### Selecting from gallium-doped crystals that contain oxygen by change in volume per atom

Which of 15 gallium-doped crystals that contain oxygen has a change in volume per atom of 2.33 %, within 0.10 %? We calculate the change in volume per atom with MACE-MPA-0 in MACE, one candidate at a time. For each candidate, the distance to the site's neighbours is already known from previous calculations. The table collects these values.

```
candidate   crystal structure                                                               defect  mean distance to neighbours (Å)
HfTi2VO8                 Cmm2                                           Ga-doped, cell of 24 atoms                            2.019
LaNbSi2O8               I-4m2                                           Ga-doped, cell of 48 atoms                            1.883
ZnSiO3                    R32                                           Ga-doped, cell of 40 atoms                            2.005
SiO2                     C2/c                                           Ga-doped, cell of 36 atoms                            1.823
Li2Al3AgO6               C2/m                                           Ga-doped, cell of 36 atoms                            2.018
CaSiSnO5                 C2/c                                           Ga-doped, cell of 32 atoms                            1.850
LuNbSi2O8               I-4m2                                           Ga-doped, cell of 36 atoms                            1.831
Zn2SiO4                 I-42d                                           Ga-doped, cell of 28 atoms                            1.858
SiGeSn2O8                Cmmm                                           Ga-doped, cell of 24 atoms                            2.001
La2Zr2O7                Fd-3m                                           Ga-doped, cell of 44 atoms                            2.060
V2Zn3O8                  Cmce                                           Ga-doped, cell of 26 atoms                            2.039
HfGeO4                   Cmmm  Ga-doped, −0.8% biaxial strain in the (010) plane, cell of 24 atoms                            2.002
TiZnO3                    R-3                                           Ga-doped, cell of 40 atoms                            2.053
In2Si2O7                 C2/m                                           Ga-doped, cell of 44 atoms                            1.828
Zn3CdO4                    Pm                                           Ga-doped, cell of 32 atoms                            1.893
```

The choice of the next candidate follows a trend seen in earlier results for gallium-doped crystals that contain oxygen: a larger distance to the site's neighbours mostly comes with a smaller change in volume per atom.

The search starts with Ga-doped V2Zn3O8. Its change in volume per atom is -0.57 %. This result is too low, so we turn to a crystal with a smaller distance to the site's neighbours: Ga-doped Zn3CdO4, whose distance to the site's neighbours is 1.893 Å. It gives 0.31 %. The value lies below the target. We therefore choose Ga-doped SiO2, with a smaller distance to the site's neighbours of 1.823 Å, and obtain 7.29 %. Drawing a straight line through the two latest results, we expect the target at a distance to the site's neighbours of roughly 1.873 Å. Ga-doped LaNbSi2O8, with 1.883 Å, lies nearest among the rest. It yields 1.11 %. From a linear estimate through the last two points, the target requires a distance to the site's neighbours near 1.871 Å. The nearest remaining candidate is Ga-doped Zn2SiO4, at 1.858 Å, which gives 2.28 %. Here the result agrees with the target of 2.33 %, which identifies this crystal as the one sought.